The question is at which biaxial strain in the (0001) plane the minimum direct gap of Sc2GaInO6 (P-3m1) reaches 2.5 eV, within 0.1 eV. We answer it with PW91 calculations in SIESTA. Structure relaxation was done first, with PBEsol, and the values here build on those structures. The settings we can actually compute are -1.6, -0.8, 0, +0.8 and +1.6 %, and no others.

At 0 % the result is 2.2 eV. Too low, and with a single point the direction is unclear. A second run at -0.8 % gives 2.3 eV.

A straight line through the last two runs reaches the target at about -2.40 %. The nearest available setting is -1.6 %, and it gives 2.5 eV. The result matches 2.5 eV within the tolerance, which ends the search after three runs.

The table below lists every run described above, in the order they were made.

\begin{tabular}{lr}
\hline
strain (\%) & minimum direct gap (eV) \\
\hline
0 & 2.2 \\
-0.8 & 2.3 \\
-1.6 & 2.5 \\
\hline
\end{tabular}